The mean nearest-neighbour distance of Al2Ga3InP6 (Cm) depends on the biaxial strain in the (100) plane. We seek the setting that gives 2.431 Å, within 0.001 Å, using calculations with GFN1-xTB in tblite. Runs may be carried out at 0, +0.8, +1.6 and +2.4 %, and at no other settings.

The calculation at 0 %, our starting point, gives 2.414 Å. As the value found so far is too low and stretching a crystal usually moves its atoms apart, the search continues with +1.6 %. The result at this setting is 2.428 Å. The change was in the right sense but too small. The next run is therefore made further on, at +2.4 %, and gives 2.431 Å. The result therefore meets the target within the tolerance. In total, three runs were needed.